# Finding the biaxial strain in the (0001) plane at which Ge3Bi2Te6 (R3m) reaches a target volume per atom

At what biaxial strain in the (0001) plane is the volume per atom of Ge3Bi2Te6 (R3m) 28.961 Å³, to within 0.020 Å³? We find out with LDA calculations in CP2K. Runs are possible only at -0.5, 0, +0.5 and +1 %.

A run at 0 % opens the search with 29.104 Å³.

The current result is too high. It is known that stretching a crystal usually gives it more volume. This points to -0.5 %, which gives 28.965 Å³.

With this result inside the tolerance, the search ends. It takes two runs in all.